Using VASP with PBE, we determine the biaxial strain in the (0001) plane at which the density of Cs2TiGe3O9 (P6_3/m) comes to 4.485 g/cm³, allowing a tolerance of 0.010 g/cm³. Runs are limited to -1.5, -0.75, 0, +0.75 and +1.5 %, and no intermediate settings are available.

A first calculation is made at 0 % and gives 4.586 g/cm³. Physically, stretching a crystal usually lowers its density. As the value so far is too high, the next run was made with +0.75 %, which yields 4.535 g/cm³.

Drawing a straight line through the two most recent points gives about +1.49 % for the target. The closest setting we can use is +1.5 %, and it yields 4.484 g/cm³. This agrees with the target of 4.485 g/cm³ within the tolerance, and the search ends after three runs.